Finding the biaxial strain in the (0001) plane that gives GaInAsP (P3m1) a wanted strain normal to the plane

Here we search for the biaxial strain in the (0001) plane that gives GaInAsP (P3m1) a strain normal to the plane of 1.115 %, within 0.100 %, using r2SCAN in VASP. Keep in mind that runs can be done at -2.4, -1.2, +1.2 and +2.4 % and nowhere in between.

At -1.2 %, the first result is 0.516 %. The value is too low. Since a crystal that is stretched in a plane usually gets thinner across it, the next setting to try is -2.4 %, which gives 1.047 %. This meets the target within the tolerance, and the search ends.